Which of the crystals of space group P6_3/mmc has the wanted density?

Which of these 13 crystals of space group P6_3/mmc has a density of 4.487 g/cm³, within 0.100 g/cm³? To answer that, the candidates were calculated one at a time with GFN1-xTB in tblite.

Before starting, we already had the mean atomic mass for all candidates, given in the following table.

| candidate | mean atomic mass (u) |
|---|---|
| CuBr | 71.72 |
| Sn | 118.71 |
| SiGe2 | 57.78 |
| SiC | 20.05 |
| WSe2 | 113.93 |
| BiTe | 168.29 |
| Co2Si | 48.65 |
| Ti2S | 42.60 |
| Ti3C2 | 33.52 |
| NbW3S8 | 75.08 |
| AgCl | 71.66 |
| NiSi | 43.39 |
| SiSn | 73.40 |

The choice is guided by earlier results for crystals of space group P6_3/mmc: in those, a higher mean atomic mass mostly came with a higher density.

The first candidate is BiTe, and its density comes out at 7.215 g/cm³.

This is more than the target, which points toward a lower mean atomic mass. WSe2, with 113.93 u, gives 10.037 g/cm³.

The rule of thumb did not hold for WSe2, whose value moved away from the target. The mean atomic mass is only part of the picture, and the search goes on. We are above the target and move to SiC, whose mean atomic mass of 20.05 u is lower. This gives 2.151 g/cm³.

The last two results, joined by a straight line, reach the target at a mean atomic mass near 47.86 u. Co2Si is the nearest remaining candidate, at 48.65 u, and comes out at 7.409 g/cm³.

Drawing a straight line through the last two points, the target should lie near a mean atomic mass of 32.76 u. The closest remaining candidate is Ti3C2 at 33.52 u, which gives 4.537 g/cm³.

This is close enough to the target of 4.487 g/cm³, so the search ends here, after five runs.